In this example, runs with PBEsol in VASP are made at different settings of biaxial strain in the (0001) plane until the density of Nb2CN (R-3m) lies within 0.01 g/cm³ of 8.24 g/cm³. For this question, the available settings are -2.25, -1.5, -0.75 and 0 % only.

Starting at 0 %, the calculation gives 8.17 g/cm³. The value so far is too low. Since stretching a crystal usually lowers its density, the next setting is −1.5 %, which gives 8.31 g/cm³.

From a linear estimate based on the last two runs, the target should be reached at roughly −0.75 %. The nearest available setting is −0.75 %, so the next run is made there. It gives 8.24 g/cm³. This is within the tolerance, so the search ends.